# Which of the crystals that contain indium has the wanted effective electron mass

To find a crystal with an effective electron mass of 0.417 mₑ, within 0.010 mₑ, among 12 crystals that contain indium, we calculate the effective electron mass of the candidates one by one, with optB88-vdW in SIESTA 5.4.2. Before choosing, we list the minimum direct gap of each candidate, which earlier calculations have already provided.

| candidate | structure | minimum direct gap (eV) |
|---|---|---|
| AlIn3N4 | Cm | 0.32 |
| Al2GaInN4 | Pm | 1.69 |
| InCu7O4 | C2/m | 0.78 |
| GaInS2 | R3m | 0.67 |
| InF3 | R-3c | 3.81 |
| Al2GaInP4 | Pm | 1.47 |
| LiLu4InS8 | F-43m | 0.54 |
| Mg2InCuS4 | I-42m | 1.14 |
| AlIn2AsP2 | P3m1 | 0.44 |
| AlGaIn2O6 | Cm | 1.17 |
| InPO3 | R3m | 0.83 |
| Y2InN3 | P-3m1 | 1.97 |

Earlier results for crystals that contain indium show that those with a larger minimum direct gap mostly have a larger effective electron mass, and this guides the choice.

Our first choice is InCu7O4. The result is 0.269 mₑ. Too low. The next candidate, Y2InN3, has a larger minimum direct gap of 1.97 eV and gives 0.424 mₑ. This crystal satisfies the requirement, and we can stop after two runs.